### Search among crystals of space group R-3m that contain sulfur for a chosen density

Among 11 crystals of space group R-3m that contain sulfur, one is sought whose density lies within 0.1 g/cm³ of 6.3 g/cm³. Candidates are calculated one after the other, using PET-OMat-S+D3(BJ) in UPET.

The mean atomic mass is available for all candidates before the search. The list follows.

| candidate | mean atomic mass (u) |
|---|---|
| NaNdS2 | 57.8 |
| Bi2TeS2 | 121.9 |
| NaBiS2 | 74.0 |
| Sb2S3 | 67.9 |
| RbGdS2 | 76.7 |
| Bi2Te2S | 141.0 |
| NaInS2 | 50.5 |
| Mg6ZnS7 | 31.1 |
| In2S3 | 65.2 |
| Bi2Se2S | 121.6 |
| InBi3S6 | 93.4 |

For crystals of space group R-3m that contain sulfur, the mean atomic mass and the density mostly rise together. Earlier results show this. The choice of the next candidate follows it.

The search starts with Mg6ZnS7. The result is 3.1 g/cm³. The result is below the target. The next candidate should have a higher mean atomic mass. InBi3S6, at 93.4 u, gives 6.3 g/cm³. This crystal is the match. The search took two runs.